Our task is to find the pressure that brings the change in volume per atom of Zr3Hf2O10 (R-3m) to -2.9 %, within 0.1 %. Each trial is a calculation with PBE, run in SIESTA 5.4.2. The choice is restricted. Runs are possible at 2, 4, 6 and 8 GPa, and not at values in between.

At 6 GPa, the starting point, the value comes out as -2.3 %. The result is too high, but one point alone does not show the direction. A second run at 2 GPa gives -0.8 %. Drawing a straight line through the last two results, we expect the target near 7.6 GPa. We run at 8 GPa, the closest setting available, and obtain -3.0 %. The result lies within the tolerance, so no further runs are needed.